It is to be found which of 11 films with (010) faces reaches a net spin moment per atom of 1.889 μB to within 0.090 μB. For this, PBE calculations in VASP are run on one candidate at a time. Below, the candidates are listed together with their density of states near the Fermi level, known from earlier calculations.

| candidate | crystal structure | film | DOS within 0.2 eV of the Fermi level (states/eV per atom) |
|---|---|---|---|
| Fe3Ni2(010) | Fmmm | 7.6 Å | 1.0 |
| Fe5Ni(010) | Cmmm | 6.0 Å | 1.2 |
| Nb5Mn3Fe2(010) | – | 11 Å, Fe at the surface | 1.0 |
| MnFe2Co(010) | Imm2 | 6.0 Å | 1.3 |
| FeNiB2(010) | Amm2 | 7.3 Å | 0.6 |
| Ti2CrN3(010) | Immm | 6.3 Å | 0.4 |
| MnCuAs(010) | Pnma | 3.7 Å | 0.8 |
| TiCrO4(010) | Cmmm | 13.0 Å | 0.3 |
| Fe3Co(010) | Cmmm | 6.0 Å | 0.9 |
| TiRuO4(010) | Cmmm | 10.0 Å | 0.5 |
| VGeO4(010) | Cmmm | 9.7 Å | 0.3 |

For films with (010) faces, it is known from earlier results that a higher density of states near the Fermi level mostly goes with a larger net spin moment per atom. Candidates are chosen with this in mind.

A first calculation was made for MnCuAs(010), giving 1.376 μB. Since the result was too low, Fe3Ni2(010) was chosen next for its higher density of states near the Fermi level of 1.0 states/eV per atom. A value of 1.870 μB was obtained. The result matches the target, 1.889 μB, and this crystal is accepted. The search is completed after two runs.